**Finding the biaxial strain in its plane that gives VReS4 (single layer) the wanted ionisation energy**

The goal is to find the biaxial strain in its plane at which the ionisation energy for VReS4 (single layer) comes to 5.75 eV, within 0.01 eV. I ran r2SCAN calculations in GPAW 26.7.0 at several settings. We can only run at -2, -1, 0, +1 and +2 %, which means the closest match among those is the best we can report.

I started at 0 % and got 5.79 eV.

Too high. With only one point it isn't clear which way to move, so I tried -2 % next and got 5.85 eV.

The linear estimate from the last two runs is about +1.3 %. I used the nearest available setting, +1 %, and got 5.75 eV.

That sits within the tolerance of the target, so no further runs are needed. Total: three runs.

Below is the full list of runs, in the same order as they were carried out.

\begin{tabular}{lr}
\hline
strain (\%) & ionisation energy (eV) \\
\hline
0 & 5.79 \\
-2 & 5.85 \\
1 & 5.75 \\
\hline
\end{tabular}